We seek the strain along [1-100] under uniaxial stress at which CoPdO2 (R-3m) attains a Fermi velocity of 4.95 ×10⁵ m/s, within 0.05 ×10⁵ m/s, using PBEsol calculations in VASP. Calculations are, however, available only at -4.5, -3, -1.5 and 0 %, so the answer must be drawn from these settings alone.

A first calculation at 0 % produces 5.24 ×10⁵ m/s. -3 % is taken next, because the first run, made at the outermost setting, returned a value that was too high and so left only one direction open. The value at -3 % is 5.08 ×10⁵ m/s.

Drawing a straight line through the two most recent results, one expects the target at roughly -5.4 %. At -4.5 %, the nearest available setting, the value is 4.84 ×10⁵ m/s. The available settings do not permit the target to be met. The results for -4.5 % and -3 %, which are neighbours, lie on either side of 4.95 ×10⁵ m/s, yet each misses it by more than the tolerance. -4.5 % gives the closest value, 4.84 ×10⁵ m/s. A straight line between the two results crosses the target at around -3.8 %.